## Biaxial strain in the (0001) plane as a control of the density in SiGeN2 (R3m)

Using PBE+D3(BJ) in VASP, we search for the biaxial strain in the (0001) plane at which SiGeN2 (R3m) has a density of 4.064 g/cm³, to within 0.020 g/cm³. Calculations are available only at -2, -1, 0, +1 and +2 %.

A first run at +2 % returns 3.906 g/cm³. The value so far is too low. Since stretching a crystal usually lowers its density, the next run used +1 %, which gave 3.984 g/cm³. The linear estimate from the last two runs places the target near 0.0 %. We run at 0 %, the closest available setting, and obtain 4.062 g/cm³. This value falls within the tolerance, and no further runs are needed.